Among 10 crystals of space group Cm, we want one whose formation energy comes to -0.5616 eV/atom, within 0.0500 eV/atom. Calculations run one candidate at a time with PBE in VASP. From earlier calculations, the volume per atom is already known for every candidate:

| candidate | volume per atom (Å³) |
|---|---|
| MgCdSeS | 26.4 |
| MgSn5O6 | 18.8 |
| Al3AsP2 | 21.7 |
| AlGa5Sb5P | 28.4 |
| AlIn2As2P | 26.3 |
| LaNb2AlO8 | 14.9 |
| Zn6TeSO4 | 15.6 |
| Ag4GeCS6 | 24.2 |
| Al4Ga4P7N | 19.5 |
| ZnBe3TeSe2S | 19.4 |

For crystals of space group Cm, earlier calculations suggest that the volume per atom and the formation energy tend to rise together: a larger volume per atom mostly means a higher formation energy. That guides which candidate to try.

We start with MgSn5O6, which gives a formation energy of -1.4523 eV/atom.

Below the target. Ag4GeCS6 has a larger volume per atom, 24.2 Å³, and gives -0.0196 eV/atom.

Drawing a straight line through the last two points, the target should sit at a volume per atom near 22.2 Å³. The closest remaining candidate is Al3AsP2 at 21.7 Å³, which gives -0.5774 eV/atom.

That matches the target of -0.5616 eV/atom, and the search ends after three runs.